For 8 films with (11-20) faces that contain selenium, the minimum direct gap is calculated with PBEsol in VASP, candidate by candidate, until one reaches 2.305 eV within 0.050 eV. The following table lists the mean nearest-neighbour distance for each candidate, taken from earlier calculations.

```
candidate	crystal structure	film	mean nearest-neighbour distance (Å)
MgCd2Te2Se(11-20)	P3m1	6.7 Å	2.66
ZnSe(11-20)	wurtzite	6.0 Å	2.39
Mg3HgSe2S2(11-20)	P3m1	10.4 Å	2.47
CdHg2Se3(11-20)	P3m1	4.3 Å	2.57
ZnHgTeSe(11-20)	P3m1	12.9 Å	2.52
MgHgTeSe(11-20)	P3m1	8.9 Å	2.61
Mg2Zn2SeS3(11-20)	P3m1	9.8 Å	2.34
MgZnSe2(11-20)	R3m	4.1 Å	2.40
```

Among films with (11-20) faces that contain selenium, a larger mean nearest-neighbour distance mostly goes with a smaller minimum direct gap, according to earlier results. This guides the choice of candidates.

The first run, for MgHgTeSe(11-20), yields a minimum direct gap of 1.274 eV. Too low. The next candidate, Mg3HgSe2S2(11-20), has a smaller mean nearest-neighbour distance of 2.47 Å and gives 1.763 eV. The result lies below the target. Next is ZnSe(11-20), whose mean nearest-neighbour distance of 2.39 Å is smaller, and the calculation gives 2.320 eV. That is within the tolerance, which ends the search with this crystal.